For Rh (diamond), the volume per atom giving a pressure of −10.1 GPa, with a tolerance of 1.0 GPa, was searched for. The calculations were carried out at the LDA level using VASP 6.6.1. Runs are available at 18.03, 19.598, 20.382, 21.166 and 21.95 Å³ only.

At 20.382 Å³, a value of −5.2 GPa was obtained in the first run.

A value that is too high has been obtained up to this point. Since a smaller volume means a higher pressure, the setting 21.95 Å³ is selected next, and the result is −13.4 GPa.

The last two results, joined by a straight line, place the target at about 21.32 Å³. At 21.166 Å³, the nearest setting available, −9.8 GPa was obtained.

This lies within the tolerance, and the search is ended.